# Maximum zone-centre phonon frequency without LO shift across crystals that contain barium: locating a wanted value

This search goes through 11 crystals that contain barium to find one whose maximum zone-centre phonon frequency without LO shift is 406.6 cm⁻¹, within 10.0 cm⁻¹. Candidates are run one at a time with PET-OMAD-S in UPET.

Earlier calculations give the mean nearest-neighbour distance of each candidate, listed in the table below.

```
candidate            mean nearest-neighbour distance (Å)
BaSi2 (CdI2 type)                                 2.7005
BaCaTi2O6 (Fm-3m)                                 2.1181
BaCu2Se2 (I4/mmm)                                 2.6469
BaIr2P2 (I4/mmm)                                  2.5521
BaHg3 (Cu3Au type)                                3.4640
BaSrCd10 (P6/mmm)                                 3.0221
BaTe2 (I4/mcm)                                    3.0517
BaScIr6Si4 (P6/mmm)                               2.5435
BaTiO3 (R3m)                                      2.0522
CsBaI2Cl (Pmmm)                                   3.3754
Ba5Se4S (Immm)                                    3.2393
```

For crystals that contain barium, earlier results suggest that the maximum zone-centre phonon frequency without LO shift is mostly lower when the mean nearest-neighbour distance is larger. The choice of candidates follows this trend. Our first calculation, for BaTiO3, gives a maximum zone-centre phonon frequency without LO shift of 512.5 cm⁻¹. That is too high, so the next candidate has a larger mean nearest-neighbour distance: BaCaTi2O6, with 2.1181 Å. It gives 798.5 cm⁻¹. The result for BaCaTi2O6 does not follow the rule of thumb and moves away from the target. We keep in mind that the mean nearest-neighbour distance is not the only factor and go on. Since the value is too high, we pick BaSrCd10, whose mean nearest-neighbour distance is larger at 3.0221 Å. The calculation gives 175.9 cm⁻¹. Drawing a straight line through the last two results, we expect the target near a mean nearest-neighbour distance of 2.6871 Å. The closest remaining candidate is BaSi2 at 2.7005 Å, which gives 412.6 cm⁻¹. This is the crystal the search was looking for.